# Pressure as a control on the mean nearest-neighbour distance of LiCuS (half-Heusler)

The task was to find the pressure that brought the mean nearest-neighbour distance of LiCuS (half-Heusler) to 2.373 Å, within 0.005 Å. Calculations were done with PBEsol in VASP. The available runs covered 0, 4, 8 and 12 GPa and no other settings.

At 8 GPa, the first result was 2.308 Å.

0 GPa came next and gave 2.374 Å. It was chosen because the value had been too low and pressure usually brings the atoms closer together. That result lay close enough to the target of 2.373 Å, so no further runs were made.